At which biaxial strain in the (001) plane does the mean nearest-neighbour distance of TiSi (Pnma) come to 2.4933 Å, to within 0.0009 Å? Calculations with PET-OMat-S in UPET 0.3.1 are used to find out. Only the settings 0, +1, +2 and +3 % can be run.

Run 1 at +3 % gives 2.5058 Å. Stretching a crystal usually moves its atoms apart, and the value so far is too high. The next run accordingly uses +2 % and yields 2.4998 Å. The linear estimate is +0.9 %. The next run is therefore at +1 %, and it gives 2.4937 Å. This meets the target of 2.4933 Å within the tolerance, and the search stops here.